### Choice of share of N replaced by As to reach a specified heat capacity at 300 K for BN (zinc blende)

The question addressed here is which share of N replaced by As gives BN (zinc blende) a heat capacity at 300 K of 17.2 J/(K·mol of atoms), to within 0.4 J/(K·mol of atoms). Runs are carried out with PBEsol in VASP. It should be borne in mind that the workflow permits runs at 0, 25, 50, 75 and 100 % alone.

Run one is made at 0 % and gives 8.1 J/(K·mol of atoms). Next is 25 %, which gives 12.7 J/(K·mol of atoms). It was chosen because the first run, at an extreme of the range, gave a value below the target, so only one side of the range was left to search. Fitting a straight line to the last two results puts the target at roughly 49 %. The closest setting that can be used is 50 %, and it gives 15.0 J/(K·mol of atoms).

The last two points, joined by a straight line, meet the target at around 74 %. Taking the nearest available setting, 75 %, the result is 16.2 J/(K·mol of atoms). A straight line through the last two runs reaches the target at about 96 %. The nearest available setting is 100 %, which gives 17.2 J/(K·mol of atoms). The target is reached to within tolerance, and the search ends.